Using CP2K at the PBE level, we search for the biaxial strain in the (001) plane at which Ge2N2O (Cmc2_1) attains a volume per atom of 14.8 Å³, to within 0.1 Å³. The settings considered here are limited to 0, +1, +2 and +3 %.

An initial run at 0 % yields 14.3 Å³.

The result to date is too low. It is established that stretching a crystal usually gives it more volume, so the search continues with +2 %, for which a value of 14.8 Å³ is obtained. This value meets the target within the tolerance, and no further calculations are required.